We look for a crystal with a density of states near the Fermi level of 0.347 states/eV per atom, within 0.020 states/eV per atom, among 8 films with (001) faces that contain nitrogen, calculating one candidate after another with PBE in the unnamed code. Earlier calculations already give the mean nearest-neighbour distance of each candidate, as the table below shows.

```
candidate      crystal structure    film  mean nearest-neighbour distance (Å)
HfVN2(001)                  Pmmn   5.1 Å                                2.101
Ti2N(001)                 rutile   9.1 Å                                2.019
HfTiN2(001)                 Pmmn  15.8 Å                                2.177
HfN(001)               rock salt   6.8 Å                                2.213
ZrHfN2(001)                 Pmmn  11.0 Å                                2.249
TiN(001)               rock salt   8.5 Å                                2.043
Ti6CN5(001)                 Cmmm   6.4 Å                                2.072
Hf2TiCN2(001)             I4/mmm  13.7 Å                                2.193
```

Looking at earlier results for films with (001) faces that contain nitrogen, a larger mean nearest-neighbour distance generally comes with a lower density of states near the Fermi level. This trend, limited to films with (001) faces that contain nitrogen, shapes the search. The first candidate is HfVN2(001), with a density of states near the Fermi level of 0.762 states/eV per atom. That is too high, so the next candidate should have a larger mean nearest-neighbour distance: ZrHfN2(001), with 2.249 Å. It gives 0.358 states/eV per atom. This crystal is the one the search set out to find.